## Density of states near the Fermi level as a selection criterion for crystals that contain cobalt

The aim is to identify which of 10 crystals that contain cobalt has a density of states near the Fermi level of 1.12 states/eV per atom, within 0.04 states/eV per atom. The density of states near the Fermi level is calculated for one candidate at a time, using PW91 in SIESTA. The geometries were taken from an earlier relaxation carried out with PBEsol. Each candidate is listed below together with its mean atomic mass, which is already known.

```
candidate	structure	mean atomic mass (u)
FeCoPt	P3m1	103.3
Sc3CoC4	Immm	30.2
Mn2CoNi	P4/mmm	56.9
Fe2Co5Ni	P4/mmm	58.1
ScCoBC	P4mm	31.7
V3Co2RuSi3	Imm2	50.7
CoNi2Si6	Immm	38.3
Fe2Co3Ni3	R-3m	58.1
MnFeCoNi	Pmmm	57.1
TiCoAg2	P4mm	80.6
```

Among crystals that contain cobalt, a higher mean atomic mass has mostly been found together with a higher density of states near the Fermi level in earlier results, and the search is directed accordingly.

Mn2CoNi is taken as the first candidate. The calculated density of states near the Fermi level is 0.74 states/eV per atom. This is too low, so a crystal with a higher mean atomic mass is chosen next: TiCoAg2, with a mean atomic mass of 80.6 u. It gives 0.65 states/eV per atom. The result for TiCoAg2 moved away from the target, contrary to the rule of thumb, which shows that the mean atomic mass is not the only factor. The search continues. Being below the target, this result points to a crystal with a higher mean atomic mass. FeCoPt, whose mean atomic mass is 103.3 u, gives 1.13 states/eV per atom. The calculation for FeCoPt yields 1.13 states/eV per atom, which is within the tolerance. This concludes the search after three runs.